### Target band gap for CdS (NiAs type) and the thickness of a film with (11-20) faces that yields it

Search for CdS (NiAs type): at what thickness of a film with (11-20) faces is the band gap equal to 1.892 eV, within 0.040 eV? Each run is a PBE calculation in Quantum ESPRESSO. Runs are available only at 3.8, 7.6, 11.5 and 15.3 Å.

The search starts at 15.3 Å. The result is 1.045 eV. First run: extreme setting, value too low. Remaining settings lie on one side. Run at 7.6 Å gives 1.543 eV. Right direction, but not far enough. So the next run is at 3.8 Å. Result: 1.912 eV. This is within the tolerance. The search ends.